**Screening films that contain magnesium for a wanted ionisation energy**

We are looking for a crystal among 9 films that contain magnesium with an ionisation energy of 5.9 eV, give or take 0.1 eV. Each candidate is calculated in turn with PBEsol+D3(BJ) in GPAW 26.7.0. The crystal structures had been relaxed with r2SCAN before these calculations.

The table below lists the band gap for each candidate, as found in earlier calculations.

| candidate | crystal structure | film | band gap (eV) |
|---|---|---|---|
| MgHg2Te2S(11-20) | P3m1 | 4.5 Å | 1.82 |
| MgZnO2(001) | I4_1/amd | 10.6 Å | 1.41 |
| MgBeSe2(11-20) | P3m1 | 9.7 Å | 2.86 |
| NaMgF3(001) | Pnma | 5.3 Å | 5.72 |
| MgTe(110) | rock salt | 8.4 Å | 0.94 |
| MgZnSe2(10-10) | R-3m | 7.7 Å | 0.48 |
| MgHg2S3(11-20) | P3m1 | 8.2 Å | 1.34 |
| Mg2Zn4Te3S3(010) | Cm | 18.5 Å | 1.29 |
| Mg2Ge(111) | antifluorite | 3.7 Å | 0.72 |

Earlier results for films that contain magnesium show that those with a larger band gap mostly have a higher ionisation energy. We use that to pick the next candidate.

We start with MgTe(110), which gives 4.9 eV.

The result is below the target, so we move to a larger band gap and try MgBeSe2(11-20), at 2.86 eV. It gives 5.8 eV.

This is close enough to the target of 5.9 eV, so the search ends with this crystal after two runs.